Target: effective hole mass of 0.7 mₑ ± 0.1 mₑ among 13 crystals that contain scandium. Candidates are calculated one by one with SCAN in VASP.

The candidates and their band gaps, as found in earlier calculations, are as follows.

```
candidate	structure	band gap (eV)
ScH2F	P4/mmm	2.7
ScGaB2N4	P-42m	2.7
ScAuGe	half-Heusler	0.5
YScN2	P4/mmm	0.4
LuScAl2O6	P2_1/c	3.7
Sc3BiO6	R3	3.3
ScAl2Ga2N5	R3m	3.0
Sc2Au2GeSn	P-4m2	0.4
ScIn5N6	P31m	0.9
LaScAl2O6	P-3m1	3.9
LuSc2AlO6	P-6m2	4.0
ScAuTe2	R-3m	0.4
Y2Sc5GaN8	C222	0.7
```

Among crystals that contain scandium, a larger band gap has mostly gone with a larger effective hole mass in earlier results. The search uses this to pick candidates.

Run 1, LaScAl2O6: 1.7 mₑ. Too high, so a crystal with a smaller band gap is next: ScAl2Ga2N5 (band gap 3.0 eV). It gives 0.7 mₑ. That is within the tolerance around the target of 0.7 mₑ, so this crystal is the answer. The search took two runs.